At what biaxial strain in the (001) plane does the maximum atomic spin moment of Fe5Co2 (Fmmm) reach 2.63 μB, within 0.01 μB? This is determined by calculations with PBE in the unnamed code. Calculations are possible at -2.4, -1.2, 0, +1.2 and +2.4 % and at no other settings.

The first run, at +1.2 %, gives 2.67 μB. The result exceeds the target. To find which way to go, a further run is made at -1.2 %, which gives 2.63 μB. This is within the tolerance, and the search ends here.